**The minimum direct gap of crystals that contain zinc and the search for a target value**

The task here is to find, among 10 crystals that contain zinc, a crystal whose minimum direct gap is 0.6 eV within 0.1 eV. Each candidate is calculated in turn with LDA in GPAW 26.7.0. Before these calculations, the structures were relaxed with a different method, PBEsol.

The table below gives the mean atomic mass of each candidate, which is known beforehand.

```
candidate   structure  mean atomic mass (u)
TiZnO3           R-3c                    32
Zn2HgTe3         P3m1                   119
Ca2ZnMoO6        I4/m                    34
MgZnSnO4         Imma                    39
ZnCdC4S4N4        I-4                    29
ZnBe2H6          C222                    10
Zn3SeS2          P3m1                    57
ZnCd5SeS5        P3m1                    72
Ca2ZnWO6        Fm-3m                    43
Mg5ZnO6          Cmmm                    24
```

Earlier results for crystals that contain zinc show that those with a higher mean atomic mass mostly have a smaller minimum direct gap. We use this to guide the choice among the candidates.

The first candidate is ZnBe2H6. Its minimum direct gap is 5.3 eV.

Since the value is too high, we choose Zn2HgTe3, which has a higher mean atomic mass of 119 u. The calculation yields 0.1 eV.

This is too low, so the next candidate should have a lower mean atomic mass. We take Zn3SeS2, with a mean atomic mass of 57 u, and obtain 1.4 eV.

To bring the value down, the next candidate is ZnCd5SeS5, with a higher mean atomic mass, namely 72 u. Its result is 0.6 eV.

With this value inside the tolerance, the search is complete after four runs, and this crystal is the one sought.